So we have 12 crystals of space group P2/m that contain iodine to pick from. Target band gap: 0.81 eV, tolerance 0.07 eV. Calculations are PBE+D3(BJ) in GPAW, one crystal at a time.

The table below shows the formation energy for each candidate. We have these from earlier calculations.

| candidate | formation energy (eV/atom) |
|---|---|
| CdPbI4 | -0.899 |
| Ga2Te2ICl | -0.648 |
| NbInP2I2 | -0.143 |
| CuBiI2Br2 | -0.635 |
| LiInI2Br2 | -1.183 |
| MgAlSe2I | -0.761 |
| NbBiP2I2 | -0.043 |
| InAgI2Br2 | -0.764 |
| ScAgI4 | -1.178 |
| ZrSnAs2I2 | -0.444 |
| MnPbI2Cl2 | -0.997 |
| GaCuI4 | -0.559 |

We look at earlier results for crystals of space group P2/m that contain iodine. Those with a higher formation energy mostly show a smaller band gap. So we choose with that in mind.

1. For CdPbI4, the band gap is 2.04 eV. That's our starting point.
2. The value is too high, so we move to a higher formation energy. We take ZrSnAs2I2 (-0.444 eV/atom) and get 0.00 eV.
3. From the last two points, a straight line gives a formation energy of roughly -0.625 eV/atom. CuBiI2Br2 is closest among the rest, at -0.635 eV/atom. We get 0.33 eV.
4. Below target. Next is InAgI2Br2, whose formation energy is lower, at -0.764 eV/atom. We get 0.79 eV.

Good. This is the crystal we wanted.